### Locating a desired minimum direct gap among films that contain silicon

Among 9 films that contain silicon, we searched for one with a minimum direct gap of 3.09 eV, within 0.10 eV, calculating the minimum direct gap with LDA in the unnamed plane-wave code for one candidate at a time.

Prior calculations supplied the mean nearest-neighbour distance for the candidates, which is tabulated as follows.

```json
[
  {"candidate": "Mg4SiGe(101)", "crystal structure": "P4/mmm", "film": "7.2 Å", "mean nearest-neighbour distance (Å)": 2.6761},
  {"candidate": "SiGeN2O(100)", "crystal structure": "P2_1", "film": "9.5 Å", "mean nearest-neighbour distance (Å)": 1.6694},
  {"candidate": "Si3GeSnC3(11-20)", "crystal structure": "P3m1", "film": "6.7 Å", "mean nearest-neighbour distance (Å)": 1.9181},
  {"candidate": "SiO2(101)", "crystal structure": "rutile", "film": "9.0 Å", "mean nearest-neighbour distance (Å)": 1.7106},
  {"candidate": "Si2Ge3C(100)", "crystal structure": "Imm2", "film": "3.6 Å", "mean nearest-neighbour distance (Å)": 1.9860},
  {"candidate": "SiSn2C(11-20)", "crystal structure": "R3m", "film": "3.8 Å", "mean nearest-neighbour distance (Å)": 2.0419},
  {"candidate": "Li2SiO3(110)", "crystal structure": "Cmc2_1", "film": "4.6 Å", "mean nearest-neighbour distance (Å)": 1.6555},
  {"candidate": "SiGe2C(11-20)", "crystal structure": "R3m", "film": "3.5 Å", "mean nearest-neighbour distance (Å)": 1.9393},
  {"candidate": "Si3Ge3Sn2C2(11-20)", "crystal structure": "R3m", "film": "3.7 Å", "mean nearest-neighbour distance (Å)": 2.0935}
]
```

For films that contain silicon, earlier results indicated that the minimum direct gap was mostly smaller when the mean nearest-neighbour distance was larger. The choice of candidates followed this trend.

For Si3Ge3Sn2C2(11-20), calculated first, the minimum direct gap came out as 0.40 eV. The value lay below the target, and the search moved to a smaller mean nearest-neighbour distance. The candidate Li2SiO3(110), with a mean nearest-neighbour distance of 1.6555 Å, gave 4.27 eV. A linear estimate based on the last two results gave a mean nearest-neighbour distance of about 1.7891 Å. The candidate SiO2(101), with 1.7106 Å, was closest and resulted in 3.09 eV. The result met the target of 3.09 eV within the tolerance, and this crystal was taken as the one sought.